### Which of the crystals that contain phosphorus has the wanted transverse speed of sound

Which of 10 crystals that contain phosphorus has a transverse speed of sound of 4.2 km/s, within 0.1 km/s? To find out, I calculated the transverse speed of sound for one candidate at a time. I used MACE-MPA-0+D3(BJ) in MACE.

The table below lists the mean nearest-neighbour distance of each candidate. These values come from earlier calculations.

```
candidate      structure  mean nearest-neighbour distance (Å)
Be2SiGeP4            I-4                                2.171
Ga2AsP               R3m                                2.382
Al3In3SbAs2P3         Cm                                2.446
Al3AsP2            I-4m2                                2.375
GaAlP2             P-4m2                                2.359
Al4AsP3            P-43m                                2.372
GaIn3As2P2         P-4m2                                2.534
SrCaPCl           P4/mmm                                2.873
AlGa2AsP2           P3m1                                2.368
TiVP4O14              P1                                1.574
```

The choice of candidate follows earlier results. For crystals that contain phosphorus, the transverse speed of sound mostly falls as the mean nearest-neighbour distance rises. First, Al3AsP2 is calculated. The result is 3.8 km/s. Since the value is too low, the search moves to a smaller mean nearest-neighbour distance. The next candidate is Be2SiGeP4, with 2.171 Å. It gives 4.2 km/s. The search ends with Be2SiGeP4. Its value of 4.2 km/s meets the target.